Here the question is which of 9 crystals that contain cadmium reaches a band gap of 1.517 eV, give or take 0.030 eV. The band gap is computed for one candidate at a time, with HSE06@PBE in GPAW. Before these calculations, all structures were relaxed with a different method, PBEsol.

The mean atomic mass of each candidate is already known and is listed below.

```
candidate,mean atomic mass (u)
MgCdSe2 (R3m),73.66
Zn2BeCd3S6 (P3m1),55.78
Ga2CdSe4 (I-42m),81.11
CdS (zinc blende),72.23
ZnCd5Te6 (R3),116.09
MgZn2CdSe4 (P3m1),72.92
ZnCdHgS3 (P3m1),79.09
Cd5HgSe3S3 (Cm),91.31
ZnCd7Se8 (P3m1),92.75
```

For crystals that contain cadmium, earlier results suggest that the band gap is mostly smaller where the mean atomic mass is higher. We use this as a guide.

First, Cd5HgSe3S3 is calculated, with a result of 1.370 eV.

Since the result is below the target, the next candidate should have a lower mean atomic mass. We choose ZnCdHgS3 (79.09 u), which gives 1.512 eV.

This matches the target of 1.517 eV within the tolerance, so this crystal is the one we were looking for, found after two runs.